Calculations with LDA in VASP 6.6.1 are used to find the strain along [100] under uniaxial stress that brings the density of CoB (Pnma) to 7.940 g/cm³, within 0.005 g/cm³. Calculations are available only at the following settings: -3.6, -2.4, -1.2 and 0 %.

The first run, at 0 %, gives 7.865 g/cm³. Because stretching a crystal usually lowers its density and the value so far is too low, −1.2 % is the setting to try next. It gives 7.901 g/cm³. By a linear estimate, the target lies at about −2.5 %. The next run uses the nearest available setting, −2.4 %, and gives 7.938 g/cm³. With this value inside the tolerance, the search is complete after three runs.